# Finding the biaxial strain in the (001) plane at which Si5Sn (I-4m2) has a given in-plane stress

Exercise: at which biaxial strain in the (001) plane does the in-plane stress of Si5Sn (I-4m2) reach 2.246 GPa, within 0.400 GPa? We answer this with calculations using PBEsol in GPAW. Only the following settings can be computed: -3, -1.5, +1.5 and +3 %.

At -1.5 %, the first calculation gives -2.256 GPa. The value so far is too low. We know that more stretching needs more tensile stress. So the next setting is +1.5 %, on the side this points to. It gives 2.040 GPa. The result lies within the tolerance. We are done after two runs.